**The energy of mixing of MgSe (zinc blende) as a function of the share of Mg replaced by Cd**

The question is at which share of Mg replaced by Cd the energy of mixing of MgSe (zinc blende) reaches 0.71 meV/atom, to within 0.09 meV/atom. Calculations with Quantum ESPRESSO at the LDA level are used to answer it. Calculations are, however, available only at 0, 25, 50 and 75 %, so the answer must be drawn from these settings alone.

At 0 %, the calculation yields 0.00 meV/atom. At the extreme setting tried first, the value came out too low. This leaves only the settings on one side of it, and of these 50 % is the next to be tried, yielding 1.58 meV/atom. A linear estimate from the last two points places the target near 22 %, so the next run is at 25 %, the closest setting available. It gives 0.72 meV/atom. With the target met to within the tolerance, nothing further is required.